## Finding the biaxial strain in the (0001) plane that gives Al2Ga3InN6 (R3) a set band gap

The band gap of Al2Ga3InN6 (R3) depends on the biaxial strain in the (0001) plane. We look for the setting that gives 1.56 eV, within 0.03 eV. Each run uses PBEsol in VASP 6.6.1. Our data set gives results at -3, -1.5, 0, +1.5 and +3 % only.

The first run, at 0 %, gives 1.98 eV. Too high. To find the direction we need a second point. At +3 % the result is 1.58 eV. We are within the tolerance now, and the search stops after two runs.